### Which of the films with (11-20) faces has the wanted ionisation energy

The question was which of 15 films with (11-20) faces had an ionisation energy of 6.34 eV, within 0.08 eV. We calculated the ionisation energy one candidate at a time, with PBE in GPAW. A prior relaxation with PBEsol supplied the crystal structures.

Earlier work had computed the band gap for all candidates. The values follow.

```
candidate,crystal structure,film,band gap (eV)
GaTlAsP(11-20),P3m1,10.2 Å,0.647
MgSnO3(11-20),R-3,5.3 Å,2.034
ZnHgS2(11-20),P3m1,7.9 Å,1.607
CdGeAsP(11-20),R3m,10.2 Å,0.147
B2PN(11-20),P3m1,10.1 Å,0.441
Zn5Cd3Hg2O10(11-20),–,"8 Å, Hg at the surface",1.095
Zn2Cd2S3O(11-20),–,"8 Å, O at the surface",1.834
Al4Ga2Sb3P3(11-20),–,"9 Å, P at the surface",0.665
Si3Ge(11-20),P3m1,"5.8 Å, H-capped",2.299
CaCdGeP2(11-20),P6_3mc,4.0 Å,0.581
MgZnS2(11-20),R3m,3.9 Å,3.180
Cd3Hg2Ge5N10(11-20),–,"8 Å, Hg at the surface",0.327
Ga2AsP(11-20),P3m1,5.9 Å,0.910
Ca2SbCl(11-20),P3m1,9.2 Å,1.313
InAs(11-20),wurtzite,12.9 Å,0.745
```

The choice followed earlier results for films with (11-20) faces. In these, the ionisation energy was mostly higher where the band gap was larger.

1. A first calculation on Cd3Hg2Ge5N10(11-20) gave an ionisation energy of 5.36 eV.
2. The result was below the target. We chose Ca2SbCl(11-20), whose band gap was larger at 1.313 eV. It gave 4.02 eV.
3. This time the rule of thumb failed. Ca2SbCl(11-20) was further from the target. So band gap was not all that counted, and we continued. To bring the value up, a candidate with a larger band gap is needed. Si3Ge(11-20), whose band gap is 2.299 eV, gives 5.08 eV.
4. This was too low. We picked MgZnS2(11-20), with a larger band gap of 3.180 eV. The result was 6.39 eV.

That result lay within the tolerance. This was the crystal looked for, found after four runs.